Calculations with PBEsol in VASP determine which biaxial strain in the (110) plane brings the Fermi velocity of TaCo3 (Cu3Au type) to 2.535 ×10⁵ m/s, within 0.008 ×10⁵ m/s. The available settings are restricted to -1.5, -0.75, 0, +0.75 and +1.5 %.

The first run, at 0 %, gives 2.592 ×10⁵ m/s. The result exceeds the target, and one run gives no direction. The second run, at -0.75 %, yields 2.623 ×10⁵ m/s. A straight line through the two latest results gives about +1.38 %. The nearest setting that can be used is +1.5 %. It gives 2.483 ×10⁵ m/s. Fitting a straight line to the last two results puts the target near +0.66 %. The run is made at +0.75 %, the nearest available setting, and gives 2.536 ×10⁵ m/s. With this result inside the tolerance of the target, the search is complete.